**Which strain along [111] under uniaxial stress gives AlNi3 (Cu3Au type) the required transverse strain**

The task is to find the strain along [111] under uniaxial stress at which the transverse strain of AlNi3 (Cu3Au type) reaches -0.34 %, within 0.03 %. PBEsol calculations in the unnamed code provide the answer. The setup permits calculations at -1.6, -0.8, +0.8 and +1.6 % and at no other settings.

A first calculation at +0.8 % returns -0.16 %.

The current result is too high, and a crystal that is stretched in one direction usually shrinks across it. The search therefore tries +1.6 % next and obtains -0.32 %.

This is close enough to -0.34 % to meet the tolerance, so no further runs follow.